Search over 12 crystals with the cubic Laves structure for a maximum zone-centre phonon frequency without LO shift of 313.61 cm⁻¹ within 6.00 cm⁻¹. Method: r2SCAN in VASP, one candidate per run.

From earlier calculations, the candidates have the following volumes per atom.

```
candidate  volume per atom (Å³)
MgCu2                     14.05
ZrV2                      16.45
SrIr2                     19.09
ZrIr2                     16.84
SrPt2                     19.99
BeCu2                     11.82
LaIr2                     19.08
YSn2                      27.22
Au2Pb                     21.70
CaIn2                     26.98
LaAl2                     22.35
CaIr2                     17.87
```

Among crystals with the cubic Laves structure, a larger volume per atom has mostly gone with a lower maximum zone-centre phonon frequency without LO shift in earlier results, and the choice follows this.

For BeCu2, tried first, the maximum zone-centre phonon frequency without LO shift comes out at 435.24 cm⁻¹. Too high. Next is LaIr2, whose volume per atom is larger (19.08 Å³). Result: 192.05 cm⁻¹. A linear estimate places the target near a volume per atom of 15.45 Å³. Of the remaining candidates, ZrV2 (16.45 Å³) is closest and yields 232.79 cm⁻¹. Too low. Next is MgCu2, whose volume per atom is smaller (14.05 Å³). Result: 310.22 cm⁻¹. So this crystal is the one sought.